For W3MoSe12 (P4), the density is to reach 6.664 g/cm³, within 0.030 g/cm³. The pressure needed for this is found with GFN1-xTB calculations in tblite. The calculations cover only the settings 0, 1, 2 and 4 GPa.

The first setting is 0 GPa. It gives 6.312 g/cm³.

So far the value is too low. It is known that pressure raises the density. The search therefore moves to 2 GPa, which gives 6.644 g/cm³.

This meets the target of 6.664 g/cm³ within the tolerance. The search is complete.